## Search among crystals of space group I-4 for a specified maximum zone-centre phonon frequency without LO shift

Among 9 crystals of space group I-4, the one with a maximum zone-centre phonon frequency without LO shift of 258.95 cm⁻¹, within 20.00 cm⁻¹, was sought. The maximum zone-centre phonon frequency without LO shift was calculated for one candidate at a time at the PBEsol level with GPAW 26.7.0. The table below summarizes the mean atomic mass of the candidates, which was known prior to the search.

```
candidate   mean atomic mass (u)
AlGaCu2Se4                 67.46
Zn5Te4Se                   91.63
InAsS4                     53.00
TiSnS4                     49.14
Al4SeC2S                   30.37
Ga4SeC2S                   51.74
Ga4SbAs5                   77.53
ZnGa2Se4                   74.39
In4SeC2S                   74.29
```

Candidates were selected with the help of earlier results for crystals of space group I-4, which show that a higher mean atomic mass mostly coincides with a lower maximum zone-centre phonon frequency without LO shift.

1. For TiSnS4, the first candidate, the maximum zone-centre phonon frequency without LO shift was calculated as 421.74 cm⁻¹.
2. This result is too high, so a crystal with a higher mean atomic mass was chosen next: AlGaCu2Se4, whose mean atomic mass is 67.46 u. It gave 343.24 cm⁻¹.
3. According to a linear estimate, the target corresponded to a mean atomic mass of about 87.13 u. The next candidate was Zn5Te4Se (91.63 u), which gave 206.97 cm⁻¹.
4. Fitting a straight line to the last two results pointed to a mean atomic mass of about 82.41 u. Next was Ga4SbAs5, with 77.53 u, the nearest available. Result: 253.04 cm⁻¹.

Since this result lies within the tolerance, the search was concluded with this crystal.